## A crystal with a target volume per atom among crystals of three elements

A volume per atom of 15.3 Å³, within 0.7 Å³, is the target. The 14 candidates are crystals of three elements, and each is calculated individually with PBE in VASP. For all candidates, the mean atomic mass is known in advance. It is listed in the following table.

| candidate | structure | mean atomic mass (u) |
|---|---|---|
| Ga3Ni2Ge | Fd-3m | 66.53 |
| Co10Ge6B | P-31m | 60.94 |
| YFe2B2 | I4/mmm | 44.44 |
| ZrTiC2 | P-6m2 | 40.78 |
| GaIn3N4 | R3m | 58.78 |
| TbCo12B6 | R-3m | 49.00 |
| Nb4CN3 | Pm | 53.21 |
| KCrS2 | C2/c | 38.80 |
| Si3Ge4Sn | P-4m2 | 61.69 |
| MgCo3C | Pm-3m | 42.62 |
| Pb2SeS | Pmmn | 131.36 |
| Y2In8Co | P4/mmm | 105.03 |
| MnFePd2 | I-4m2 | 80.91 |
| La5NiPb3 | P6_3/mcm | 152.76 |

For crystals of three elements, earlier results link mean atomic mass and volume per atom. Those with a higher mean atomic mass mostly have a larger volume per atom. This relation guides the choice. The first candidate is Co10Ge6B. Its volume per atom comes out as 11.7 Å³. Being below the target, this calls for a candidate with a higher mean atomic mass. Ga3Ni2Ge, at 66.53 u, gives 14.8 Å³. With this result, the target of 15.3 Å³ is met within the tolerance. The crystal sought has thus been found.